Exercise: find the pressure for which the mean nearest-neighbour distance of TiSnPb2O6 (Pmm2) equals 2.0533 Å to within 0.0005 Å. We use PBEsol, as implemented in SIESTA. The calculations are limited to the settings 0, 2, 4, 6 and 8 GPa.

The first run is at 0 GPa. It gives 2.0607 Å. We have a value that is too high. It is known that pressure usually brings the atoms closer together. That points the search toward 2 GPa. With 2 GPa we obtain 2.0583 Å. From the last two points, a straight line predicts the target at roughly 6.2 GPa. We choose 6 GPa, which is closest. The result is 2.0531 Å. This lies within the tolerance, so we are done.